**Picking a crystal by its substitution energy from germanium-doped crystals**

Our task is to find, among 13 germanium-doped crystals, a crystal whose substitution energy is 9.69 eV, within 0.40 eV. We use PBEsol in the unnamed code and calculate one candidate after another.

Before we start, it helps to look at the change in volume per atom of each candidate. These values come from earlier calculations:

```
candidate,crystal structure,defect,change in volume (%)
Ta2GaC,P6_3/mmc,"Ge-doped, cell of 32 atoms",3.606
ZrO2,P2_1/c,"Ge-doped, cell of 24 atoms",3.203
AlRu,CsCl type,"Ge-doped, cell of 32 atoms",-0.001
Ni3Cu3Sb2,P-4m2,"Ge-doped, cell of 32 atoms",-1.570
In2SnTe,I-42d,"Ge-doped, cell of 32 atoms",-1.288
Fe2Si,I4/mmm,"Ge-doped, cell of 27 atoms",0.960
LaSc2RuO6,R3,"Ge-doped, cell of 40 atoms",-0.489
Mg2InPN4,Pmn2_1,"Ge-doped, cell of 64 atoms",-0.550
WP2,Cmc2_1,"Ge-doped, cell of 36 atoms",0.632
AlGaSbP,R3m,"Ge-doped, cell of 28 atoms",0.350
MgSe,wurtzite,"Ge-doped, cell of 48 atoms",0.649
Ca3Zn2Cu2P4,P-3m1,"Ge-doped, cell of 33 atoms",1.216
BaTiO3,R3m,"Ge-doped, cell of 35 atoms",5.835
```

We can use a trend seen in earlier results for germanium-doped crystals. Those with a larger change in volume per atom mostly have a higher substitution energy, which tells us where to look.

For Ge-doped In2SnTe, the first one we try, the substitution energy is 0.05 eV.

Too low. So we look for a larger change in volume per atom and choose Ge-doped Ta2GaC, at 3.606 %. Its result is 4.83 eV.

The value is below the target. We move to a larger change in volume per atom and pick Ge-doped BaTiO3, with 5.835 %, which gives 9.42 eV.

We have found our crystal, so the search is finished.